This section seeks the biaxial strain in the (0001) plane for which MoSn3S8 (R-3m) attains a mean nearest-neighbour distance of 2.5093 Å, allowing a deviation of 0.0006 Å. The mean nearest-neighbour distance is calculated with PBE using VASP. Runs were possible at -1, 0, +1 and +2 % only, and the discussion below is confined to these settings.

Beginning at 0 %, the first run returns 2.5112 Å. At -1 %, the calculation gives 2.5082 Å. This setting was selected because the preceding value was too high and because stretching a crystal usually moves its atoms apart. The search ends without a setting that meets the tolerance. The settings -1 % and 0 % are adjacent, and their results enclose the target of 2.5093 Å, but both lie outside the permitted deviation. The closest result is that of -1 %, namely 2.5082 Å. Interpolating linearly between the two gives an estimate of about -0.6 %.